In this part I wanted to find out at which biaxial strain in the (010) plane the mean nearest-neighbour distance of AlGa2As2P (Imm2) reaches 2.3844 Å, within 0.0020 Å. To answer this I ran calculations with PBEsol in VASP. The settings available to me were -3, -2, -1 and 0 %, and no others.

I started at -3 % and got 2.3721 Å. The value so far was too low. Since stretching a crystal usually moves its atoms apart, I moved to -1 %, which gave 2.3987 Å. A linear estimate from the last two runs put the target at about -2.1 %. I could not use that value exactly, so I ran -2 % instead and obtained 2.3849 Å. That is close enough to the target of 2.3844 Å, and the search ended after three runs.